Target: a minimum direct gap of 1.52 eV for Sc3AlN4 (Pm), within 0.01 eV. Variable: biaxial strain in the (010) plane. Method: PBE in VASP 6.6.1. The calculations can be done at -3, -2, -1 and 0 % and at no other setting.

The search begins at 0 %, with a result of 1.68 eV. A value that is too high at an end setting leaves one direction open. The search takes that direction. -2 % gives 1.52 eV. This lies within the tolerance. The search ends.